### Finding the biaxial strain in the (0001) plane that gives Mg3CdTeS3 (P3m1) a chosen minimum direct gap

At what biaxial strain in the (0001) plane does the minimum direct gap of Mg3CdTeS3 (P3m1) reach 0.971 eV, to within 0.010 eV? We answer this with PBEsol calculations in VASP 6.6.1. Calculations are available only at -1, 0, +1 and +2 %, so the answer has to be one of these settings.

The search opens with a run at 0 %, which gives 0.892 eV. The value is below the target. With only one point we cannot tell the direction, so we try -1 % as well, which gives 0.811 eV. Drawing a straight line through the last two results, we expect the target near +1.0 %. We therefore run at +1 %, the closest available setting, and obtain 0.967 eV. The result is therefore acceptable and no further runs are needed.